We looked for a crystal among 10 crystals of space group Pm whose longitudinal speed of sound is 4.66 km/s, within 0.09 km/s, calculating one candidate at a time using PET-OMat-S in UPET.

We already know the mean atomic mass for all candidates, as shown below.

```
candidate    mean atomic mass (u)
Ta2VMoP4                     79.1
CsBaSb4                     126.2
TaNb3P3N                     70.8
ZrHf2N4                      72.0
Nb3IrSi4                     72.9
Nb3VB4                       46.6
Ti2Co3PtSi2                  65.5
GaIn3N4                      58.8
Hf3PtSi4                    105.4
PdIr3Si3Ge                  105.0
```

Earlier results for crystals of space group Pm show that those with a higher mean atomic mass mostly have a lower longitudinal speed of sound. This guides the choice of the next candidate.

The first candidate is CsBaSb4, whose longitudinal speed of sound comes out at 2.50 km/s.

Below the target, so the search turns to a lower mean atomic mass. For Hf3PtSi4, with a mean atomic mass of 105.4 u, the result is 4.42 km/s.

A linear estimate from the last two results points to a mean atomic mass near 102.8 u. The closest remaining candidate is PdIr3Si3Ge, at 105.0 u, which yields 4.94 km/s.

The search aimed at 4.66 km/s and ends here without a hit. The results so far, together with the rule used to choose candidates, put the mean atomic mass of the wanted crystal between 105.0 u and 105.4 u. No untried candidate lies in that window. Of the crystals computed, Hf3PtSi4 came closest, with 4.42 km/s.